# Target band gap search in crystals that contain zirconium

Which of 12 crystals that contain zirconium has a band gap of 4.258 eV, within 0.200 eV? The band gap is calculated with PBEsol in CP2K, one candidate at a time. Geometries come from an earlier relaxation with r2SCAN.

The table below lists the mean atomic mass of each candidate, which is already known.

| candidate | structure | mean atomic mass (u) |
|---|---|---|
| ZrHf2NiSi4 | Pm | 77 |
| KYZr2O6 | Amm2 | 41 |
| ZrHf3O8 | P2/m | 63 |
| Zr10AlGaSb6 | P-31m | 97 |
| ZrHf2O6 | Immm | 60 |
| Zr3HfO8 | P-4m2 | 48 |
| Zr2Ir | I4/mcm | 125 |
| Zr3TiZn8 | R3m | 70 |
| Zr2HfPb3O9 | Cmmm | 75 |
| ZrSnPb2O6 | P4/mmm | 72 |
| ZrHf2GeO8 | C2/m | 54 |
| Sr2ZrSnO6 | I4/m | 48 |

Among crystals that contain zirconium, earlier results show that a higher mean atomic mass mostly goes with a smaller band gap, and the choice follows this. A first calculation, for Zr2HfPb3O9, returns 2.346 eV. Too low. Turning to a lower mean atomic mass, the next candidate is Zr3HfO8 (48 u), which gives 4.144 eV. With a result matching 4.258 eV, this crystal is the one looked for. It took two runs.